At which thickness of a film with (10-10) faces does the electron affinity of AlN (wurtzite) come to 3.04 eV, to within 0.01 eV? We answer this question with PBEsol calculations in Quantum ESPRESSO 7.5. Calculations are available only at the following settings: 5.4, 8.1, 10.8 and 13.5 Å.

Starting at 5.4 Å, we obtain 3.18 eV. The first run was made at the extreme setting, and the value obtained is too high. Only settings on one side remain, so 10.8 Å is taken next. It gives 3.04 eV. At 10.8 Å we obtain 3.04 eV, which is within the required tolerance of the target. This concludes the search after two runs.